Calculations with GFN1-xTB in tblite are used to find the biaxial strain in the (001) plane that gives ScGa3O6 (Cm) a density of 5.48 g/cm³, with a tolerance of 0.01 g/cm³. Runs are available at 0, +1, +2 and +3 % and at no intermediate or further settings.

At 0 %, the first calculation gives 5.63 g/cm³.
Because stretching a crystal usually lowers its density, a value that is too high indicates which side to search. The next setting was +1 %, and the result was 5.55 g/cm³.
A linear estimate based on the last two runs gives +1.9 %. This is rounded to the nearest available setting, +2 %, which gives 5.48 g/cm³.
This meets the target within the tolerance. The search stops here, with three runs made in total.